What we set out to find was the pressure that brought the c-axis lattice thermal conductivity at 300 K of LiNbS2 (P6_3/mmc) to 3.7 W/(m K) within 0.4 W/(m K), using PET-OMat-S calculations in UPET. Only the settings 0, 3, 6 and 12 GPa are admissible for the calculations.

Our first try was at 0 GPa, which came out at 2.6 W/(m K). That first run, at the outermost setting, gave a value that was too low. Nothing lay past it, so we went the other way to 3 GPa, and the result was 4.4 W/(m K). We ran out of settings without a match. The neighbouring settings 0 GPa and 3 GPa bracketed 3.7 W/(m K), yet both results missed the tolerance. Of the two, 3 GPa came closest, at 4.4 W/(m K). Drawing a straight line between them put the target at roughly 1.8 GPa.